### Finding a target basal-plane Drude plasma energy within crystals of two elements

Here 13 crystals of two elements are searched for a basal-plane Drude plasma energy of 4.9 eV, within 0.3 eV. PBEsol runs in ABINIT take them one after another. Known from earlier calculations, the volume per atom values of the candidates are as follows.

```
candidate	volume per atom (Å³)
LiPd (WC type)	13.50
AlAg (R-3m)	16.19
TiAl (P4/mmm)	15.77
VN (WC type)	8.34
AlNi (R-3m)	12.19
MoC (WC type)	10.18
NbN (WC type)	10.66
VB2 (P6/mmm)	7.68
LiPt (WC type)	13.47
WN (WC type)	10.07
LiAg (WC type)	15.77
TiH2 (I4/mmm)	6.96
HfH2 (I4/mmm)	8.47
```

The choice rests on earlier results for crystals of two elements. There, the basal-plane Drude plasma energy is mostly higher where the volume per atom is larger.

1. First up: MoC. Result: 4.4 eV.
2. To bring the value up, the next candidate has a larger volume per atom: NbN (10.66 Å³). It returns 1.7 eV.
3. Against the tendency, NbN landed further from the target. Clearly volume per atom alone does not decide. To bring the value up, the next candidate has a larger volume per atom: TiAl (15.77 Å³). It returns 5.1 eV.

That matches 4.9 eV within the tolerance, so this is the crystal.